Which of these 11 crystals that contain silicon has a band gap of 2.0 eV, within 0.2 eV? We find out by calculating one candidate after another with revPBE+D3(BJ) in Quantum ESPRESSO 7.5. All structures were first relaxed with PBEsol. The calculations here then started from them.

The mean atomic mass of every candidate is already known:

| candidate | mean atomic mass (u) |
|---|---|
| SiSn (Fmmm) | 73.40 |
| SiGeO4 (P2_1) | 27.45 |
| SiC (wurtzite) | 20.05 |
| Si2GeN4 (P2_1/m) | 26.40 |
| SiGeO4 (P2_1/c) | 27.45 |
| ZnSiN2 (P3m1) | 30.37 |
| Zn4SiS6 (Cc) | 43.81 |
| Mg2SiO4 (spinel) | 20.10 |
| MgZnSi2N4 (Pc) | 25.24 |
| Mg2SiGeO6 (Cm) | 24.53 |
| CaSi (Cmcm) | 34.08 |

Among crystals that contain silicon, a higher mean atomic mass has mostly gone with a smaller band gap in earlier results, so the search uses that. SiSn first. Its band gap is 0.0 eV. Too low. So next a crystal with a lower mean atomic mass: Zn4SiS6, whose mean atomic mass is 43.81 u. It gives 1.9 eV. That fits, so the search stops with this crystal after two runs.